**Dependence of the volume per atom of GaIn3P4 (Amm2) on biaxial strain in the (001) plane**

At what biaxial strain in the (001) plane does the volume per atom of GaIn3P4 (Amm2) reach 25.56 Å³ within 0.03 Å³? Runs with PET-OMat-S in UPET 0.3.1 settle this. Calculations are available only at 0, +0.75, +1.5 and +2.25 %, so the answer must be chosen from these settings.

Starting at 0 % gives 25.02 Å³. The value so far is too low. Since stretching a crystal usually gives it more volume, the next run uses +1.5 %, which gives 25.37 Å³. The last two points, joined by a straight line, meet the target at roughly +2.31 %. The closest available setting is +2.25 %, with a result of 25.54 Å³. This meets the target of 25.56 Å³ within the tolerance, and no further runs are needed.